Using GPAW with RPBE, we search for the strain along [001] under uniaxial stress at which Ba2HfPbO6 (P4/mmm) has a band gap of 0.734 eV, to within 0.030 eV. Structural relaxation was done in a separate step with r2SCAN, ahead of these calculations. Runs can be done at -2.4, -1.2, 0, +1.2 and +2.4 %, but not at any setting in between or beyond.

The search begins at 0 %, with a result of 0.608 eV. Since the result is too low and the direction is not yet known, we make a second run at -1.2 %. The result is 0.742 eV. That falls close enough to 0.734 eV, and the search is done.